Finding the shear strain between [1-100] and [11-20] that gives ZnS (P3m1) a chosen minimum direct gap

Using PBE in VASP 6.6.1, we look for the shear strain between [1-100] and [11-20] that brings the minimum direct gap of ZnS (P3m1) to 1.842 eV, within 0.009 eV. You may choose only among 0, +2.25, +4.5 and +6.75 %, since no other settings can be run.

We start at 0 %. This gives 2.025 eV. The first run used a setting at one end of the range, and its value came out too high. Only settings on one side remain, so the next run uses +2.25 %. It gives 1.973 eV. A straight line through the last two runs reaches the target at about +7.9 %. The nearest available setting is +6.75 %, which gives 1.847 eV. That is close enough to 1.842 eV, and no further runs are needed.